## Finding the biaxial strain in the (0001) plane at which MgI2 (R-3m) has the desired density

The aim is to find the biaxial strain in the (0001) plane at which the density of MgI2 (R-3m) comes to 4.404 g/cm³, within 0.020 g/cm³. Calculations with PET-OMat-S+D3(BJ) in UPET are used for this. The available settings are limited to -1.5, 0, +1.5 and +3 %, and no runs can be made at other values.

The search begins at +1.5 %, with a result of 4.489 g/cm³. As stretching a crystal usually lowers its density, and the present result is too high, the setting +3 % lies on the appropriate side. Its run gives 4.397 g/cm³. This is within the tolerance, and the search ends here.